For WMoO4 (P-6m2), the aim was to find the biaxial strain in the (0001) plane at which the minimum direct gap came to 1.422 eV, to within 0.010 eV. This was done by calculations with PBE+D3(BJ), using VASP. No settings other than -3, -2, -1 and 0 % could be used for the runs.

The first run, at 0 %, gave 1.287 eV. The opening run sat at the limit of the available settings and fell short of the target. With every remaining setting lying on one side, -1 % followed and gave 1.350 eV. By a linear estimate through the last two points, the target lay at about -2.1 %. At -2 %, the nearest setting that could be used, the result was 1.419 eV. With this value inside the tolerance, the search was complete after three runs.